Which biaxial strain in the (100) plane gives Sr2HfTiO6 (Amm2) a minimum direct gap of 2.90 eV, within 0.06 eV? Runs with PBE in the unnamed code are carried out until this is settled. Only the settings -3, -1.5, 0, +1.5 and +3 % can be used in the calculations.

A first calculation is made at 0 %. The result is 3.24 eV. The result exceeds the target. With only one run, the direction is not yet known, so −3 % is tried next, giving 2.55 eV.

The last two runs suggest, by a linear estimate, a setting of about −1.5 %. The closest one available is −1.5 %, and it yields 2.92 eV. With this value the target of 2.90 eV is met within the tolerance, and the search is finished.